# Adjusting the thickness of a film with (001) faces to obtain a chosen minimum direct gap for ZnS (P4_2/mnm)

In this section I look for the thickness of a film with (001) faces that brings the minimum direct gap of ZnS (P4_2/mnm) to 3.592 eV, within 0.020 eV, with calculations done in GPAW 26.7.0 at the HSE06@PBE level. The geometries were not relaxed as part of these calculations, but had been relaxed beforehand with r2SCAN. Only the settings 3.8, 7.6, 11.4 and 15.2 Å were available for the runs.

The first run, at 3.8 Å, gives 4.456 eV. Run one used an end setting and came out too high. That leaves settings on one side only. Next is 11.4 Å, which gives 3.580 eV. This is close enough to the target of 3.592 eV, so the search ended after two runs.